The question here is which of 12 crystals of two elements has a maximum lasting d-shell moment of 0.224 μB to within 0.010 μB. We calculate the maximum lasting d-shell moment candidate by candidate with PBEsol+DMFT, using w2dynamics. Before the calculations reported here, each structure was relaxed with r2SCAN. DMFT describes the paramagnet at 600 K.

The following table collects the maximum instantaneous d-shell moment for each candidate, as obtained in earlier calculations.

```
candidate	structure	max. instantaneous moment of a d shell (μB)
MoSi2	Cmcm	1.681
V3Mo	Cmcm	1.930
Al5Ru	I4/mcm	1.353
Ta3Rh	Pm-3n	1.295
TiC	WC type	1.508
Sc7Ti	P-6m2	1.780
NiGe	CsCl type	0.960
Ni2W	Cmcm	1.046
Cr2C	I4/mcm	1.889
NbNi3	I4/mmm	1.744
VSi2	Fddd	1.830
IrMo3	Pm-3n	1.768
```

Earlier work on crystals of two elements shows that their maximum instantaneous d-shell moment and maximum lasting d-shell moment mostly rise together: a larger maximum instantaneous d-shell moment tends to mean a larger maximum lasting d-shell moment. This informs our choice.

Calculating MoSi2 first, we find a maximum lasting d-shell moment of 0.075 μB. The result falls short of the target, which points to a larger maximum instantaneous d-shell moment. We therefore take Cr2C (1.889 μB) and obtain 0.223 μB. This is close enough to 0.224 μB to satisfy the tolerance, and we take this crystal as the result.